We look for the thickness of a film with (010) faces at which the ionisation energy of Al2GaAsP2 (Imm2) reaches 5.373 eV within 0.009 eV, and answer this with PBEsol calculations in GPAW. For the structures, we rely on a prior relaxation with r2SCAN. Calculations are possible at 3.9, 5.9, 7.8 and 9.8 Å and at no intermediate or further settings.

The first run, at 5.9 Å, gives 5.397 eV. The result exceeds the target, but one run alone does not indicate the direction. A second run at 3.9 Å gives 5.571 eV. This moves away from the target, so the next run lies on the other side, at 7.8 Å. It gives 5.375 eV. The value falls within the tolerance, and the search concludes here.